The target is a substitution energy of 2.4 eV with a tolerance of 0.1 eV, among 9 phosphorus-doped crystals. Calculations use PBE+D3(BJ) in GPAW 26.7.0, one candidate at a time.

Known distances to the site's neighbours from earlier calculations, one per candidate:

```
candidate  crystal structure                                                               defect  mean distance to neighbours (Å)
ZrSnS4                  P2/m                                            P-doped, cell of 24 atoms                            2.474
NbWSe4                 P-3m1                                            P-doped, cell of 36 atoms                            2.436
ZrTiS4                 P-3m1                                            P-doped, cell of 24 atoms                            2.579
Pt2Te2SeS               P3m1                                            P-doped, cell of 24 atoms                            2.479
MoSeS                 P6_3mc  P-doped, +1.5% biaxial strain in the (0001) plane, cell of 24 atoms                            2.413
W3MoSe4S4              P-6m2                                            P-doped, cell of 36 atoms                            2.406
WMoSe3S                 P3m1    P-doped, −2% biaxial strain in the (0001) plane, cell of 24 atoms                            2.419
PtSnSe3S                P3m1                                            P-doped, cell of 24 atoms                            2.393
Hf2Se3S                P-3m1                                            P-doped, cell of 36 atoms                            2.538
```

Earlier calculations on phosphorus-doped crystals show distances to the site's neighbours and substitution energies rising mostly together: a larger distance to the site's neighbours tends to come with a higher substitution energy. The search relies on this.

P-doped NbWSe4 is calculated first and gives 1.4 eV. To raise the value, the next choice has a larger distance to the site's neighbours: P-doped Hf2Se3S, with 2.538 Å, giving 2.4 eV. That matches the target of 2.4 eV, and the search among the crystals stops here.